## The Fermi velocity of NiPd (R-3m) and the biaxial strain in the (0001) plane that delivers it

At what biaxial strain in the (0001) plane does the Fermi velocity of NiPd (R-3m) reach 2.897 ×10⁵ m/s, to within 0.005 ×10⁵ m/s? Calculations with PBEsol in VASP answer the question. The choice is limited, as the calculations can be carried out only at -2, -1, 0, +1 and +2 %.

A first calculation at 0 % comes out at 2.928 ×10⁵ m/s. That is too high, and a single run does not show which way to go, so a second is made at +1 %. It gives 2.907 ×10⁵ m/s. The direction was right but the step too short, so the next run goes further, to +2 %, and yields 2.895 ×10⁵ m/s. That lies within the tolerance, and no further runs are needed. If we interpolate between the runs, the setting for exactly 2.897 ×10⁵ m/s is about +1.83 %.